The aim was to identify, among 9 films that contain gallium, a crystal whose electron affinity is 3.64 eV to within 0.04 eV, with each candidate calculated in turn by r2SCAN in the unnamed plane-wave code.

From earlier calculations, the band gap is available for all candidates. These values are listed below.

```
candidate           crystal structure    film  band gap (eV)
Ga2GeTe(110)                    I-42d  16.8 Å           0.82
ScZnGaO4(11-20)                   R3m   4.9 Å           3.04
Ga2PN(11-20)                     P3m1   3.5 Å           2.63
GaAlN2(11-20)                    P3m1   9.5 Å           2.79
Ga2In3As3P2(11-20)                R3m   8.2 Å           1.47
GaInAs2(11-20)                    R3m  10.4 Å           1.10
Ga4CdBi4S(010)                    R3m   4.4 Å           1.10
GaAgBrN(11-20)                    R3m   6.6 Å           1.12
GaInAsP(010)                       Cm   8.2 Å           1.76
```

Among films that contain gallium, a larger band gap has mostly gone with a smaller electron affinity in earlier results, and the choice of candidates is guided by this. For the first candidate, GaInAs2(11-20), the calculation gives 4.02 eV. Being too high, this led us to a candidate with a larger band gap, namely GaInAsP(010) (1.76 eV), for which the calculation gives 3.66 eV. With this result, the search has found the crystal it was looking for, after two runs.